The question here is which of 13 crystals that contain titanium reaches a density of states near the Fermi level of 1.846 states/eV per atom, within 0.060 states/eV per atom. Candidates are calculated one after the other with PBE, using SIESTA. For each candidate, the mean nearest-neighbour distance is already known from previous calculations. These values are listed below.

```
candidate           mean nearest-neighbour distance (Å)
TiC (P6_3/mmc)                                    2.088
TiNbAl5Mo (P4/mmm)                                2.782
HfTiN2 (P4/mmm)                                   2.208
TiMo (CsCl type)                                  2.747
Ti2CoPt (P4/mmm)                                  2.651
ZrHfTi2Si4 (Pm)                                   2.545
SrTi2Si2 (P-3m1)                                  2.723
ZrHfTiN3 (I4mm)                                   2.194
TiSi2C3 (P3m1)                                    1.866
Ti3Ag (Cu3Au type)                                2.897
TiTa2N3 (P-6m2)                                   2.205
Ti2TaNbSi4 (Pmmm)                                 2.587
ZrTiSi2 (Pmmn)                                    2.632
```

Earlier results for crystals that contain titanium show that those with a larger mean nearest-neighbour distance mostly have a higher density of states near the Fermi level. This guides the choice of candidates.

1. The search starts with HfTiN2, whose density of states near the Fermi level turns out to be 0.422 states/eV per atom.
2. To bring the result up, the search picks a crystal with a larger mean nearest-neighbour distance: Ti3Ag (2.897 Å). It gives 1.847 states/eV per atom.

The search stops here, since this crystal is the one that was looked for.